# Exercise: screening films that contain aluminium for a target ionisation energy

There are 13 candidates, all of them films that contain aluminium. We want one with an ionisation energy of 4.427 eV, accurate to 0.100 eV. The calculations use PBEsol, run in Quantum ESPRESSO 7.5. The table lists the band gap of each candidate. These values come from earlier calculations.

```
candidate          crystal structure    film  band gap (eV)
AlInO3(100)                     C2/m   6.3 Å           2.62
AlGa3As2P2(11-20)                R3m   7.9 Å           1.04
Sc2AlN3(10-10)                 P-3m1   8.0 Å           0.77
Al5SbAs2P2(010)                 Imm2   4.0 Å           1.21
NbAlO4(001)                     C2/m  18.5 Å           3.26
AlBN2(010)                        Cm   6.7 Å           2.06
Al2Ga3As2P3(100)                Imm2   3.9 Å           1.75
Sc3AlN4(010)                  P2_1/m   6.2 Å           1.11
LiAlO2(11-20)                   R-3m   8.4 Å           3.54
ScAl2InN4(110)                  Imma  10.8 Å           1.48
YAlO3(11-20)                    P3m1   8.3 Å           2.79
Al3Ga2AsP4(11-20)                R3m   3.9 Å           1.94
AlGaSbP(11-20)                  P3m1   8.2 Å           1.18
```

For films that contain aluminium, earlier results link the band gap to the ionisation energy. A larger band gap mostly comes with a higher ionisation energy. The search follows this trend. The search begins with AlInO3(100), which gives 6.780 eV. This is too high. So we choose a crystal with a smaller band gap: Sc2AlN3(10-10), with 0.77 eV. It gives 3.932 eV. The linear estimate gives a band gap of 1.09 eV. The best match left is Sc3AlN4(010), at 1.11 eV. The calculation gives 3.690 eV. The rule of thumb fails for Sc3AlN4(010). Its result lies further from the target. The band gap is only a rough guide, and we continue. We are below the target. We therefore move to a larger band gap. The candidate Al2Ga3As2P3(100) has 1.75 eV and gives 5.525 eV. A straight line through the last two results puts the target at a band gap of about 1.37 eV. Of the remaining crystals, ScAl2InN4(110) comes nearest, with 1.48 eV. It gives 4.367 eV. The tolerance is met. We have found the crystal after five runs.